Among 8 single layers, we look for an effective hole mass of 0.378 mₑ within 0.010 mₑ, calculating one candidate after another with r2SCAN in GPAW 26.7.0. All crystals entered the calculations in structures previously relaxed with rev-vdW-DF2.

Below is the minimum direct gap of each candidate, as obtained in earlier calculations.

```
candidate	minimum direct gap (eV)
Sn4SeS3	1.352
LiSbO2	3.309
Pb2TeSe	1.181
W2TeSe3	1.581
WS2	2.018
ScGe2SbSe5	0.886
Ge2TeSe	0.790
ScGe2SbS5	0.974
```

The choice is guided by earlier results for single layers: where the minimum direct gap is larger, the effective hole mass is mostly larger as well.

The first result, for ScGe2SbS5, is 0.437 mₑ.

To bring the value down, the next candidate has a smaller minimum direct gap. This is Ge2TeSe at 0.790 eV, giving 0.105 mₑ.

A linear estimate from the last two results gives a minimum direct gap of about 0.941 eV. The closest remaining candidate is ScGe2SbSe5, at 0.886 eV, which yields 0.374 mₑ.

This is within the tolerance, so this crystal is the one sought.